Among 12 crystals that contain sulfur, the aim is to find one with a volume per atom of 23.6 Å³, within 0.5 Å³, calculating one candidate at a time with PBE in SIESTA. The following table gives the known mean atomic mass of every candidate.

| candidate | mean atomic mass (u) |
|---|---|
| Mg2Hg2TeSe2S (Pm) | 96 |
| SrPbS2O6 (Pm) | 45 |
| CdBiS2Br (C2/m) | 93 |
| Mg2Pb4SeS5 (P3m1) | 93 |
| Zn4TeS3 (P-43m) | 61 |
| ZnCr4FeS8 (F-43m) | 42 |
| Mg5Cd3S8 (P3m1) | 45 |
| ZrHfS3O (Amm2) | 64 |
| ZnS (rock salt) | 49 |
| Sc4Se2SO3 (C2) | 42 |
| Y2AsTe2S (P-3m1) | 90 |
| CdPbSeS (P6_3mc) | 108 |

Within crystals that contain sulfur, earlier results show that the volume per atom is mostly larger where the mean atomic mass is higher. This tendency guides the selection.

First, CdPbSeS is calculated, giving a volume per atom of 30.1 Å³.

Next comes ZrHfS3O, chosen for its lower mean atomic mass of 64 u because the last result was too high, and it yields 19.8 Å³.

Next comes Y2AsTe2S, chosen for its higher mean atomic mass of 90 u because the last result was too low, and it yields 26.1 Å³.

After three runs, the search ends without a match. Going by the results so far and the rule that guided the search, the wanted crystal should have a mean atomic mass between 64 u and 90 u, yet none of the untried candidates falls in that range. The closest result was that of Y2AsTe2S, with 26.1 Å³.